## Search among crystals with the cubic perovskite structure for a crystal with a given mean nearest-neighbour distance

The aim is to find, among 8 crystals with the cubic perovskite structure, a crystal whose mean nearest-neighbour distance is within 0.020 Å of 1.948 Å. Each candidate is calculated in turn with TM in VASP 6.6.1.

Each candidate's mean atomic mass, already known, is listed in the table.

| candidate | mean atomic mass (u) |
|---|---|
| BaZrO3 | 55.31 |
| BaTiSe3 | 84.42 |
| SrTiO3 | 36.70 |
| BaTiO3 | 46.64 |
| LuCuO3 | 57.30 |
| GeSiO3 | 29.74 |
| ZrGeO3 | 42.37 |
| BaTiS3 | 56.28 |

Previous results for crystals with the cubic perovskite structure link a higher mean atomic mass mostly to a larger mean nearest-neighbour distance, and the choice is based on this.

1. The first candidate, ZrGeO3, gives 2.225 Å.
2. This is too high, so a crystal with a lower mean atomic mass follows: GeSiO3 (29.74 u), which gives 1.937 Å.

This crystal matches the target of 1.948 Å within tolerance and is the one sought, found after two runs.